**Tuning the volume per atom of WSnO5 (Pmc2_1) by strain along [001] under uniaxial stress**

Target: a volume per atom of 15.69 Å³ for WSnO5 (Pmc2_1), within 0.02 Å³. Variable: strain along [001] under uniaxial stress. Method: r2SCAN in the unnamed code. Only the following settings are available: -2, -1, 0, +1 and +2 %.

The search begins at -2 %, with a result of 15.55 Å³.
Because stretching a crystal usually gives it more volume and the current value is too low, the next setting to try is -1 %. This yields 15.68 Å³.
The tolerance is met. The search stops here.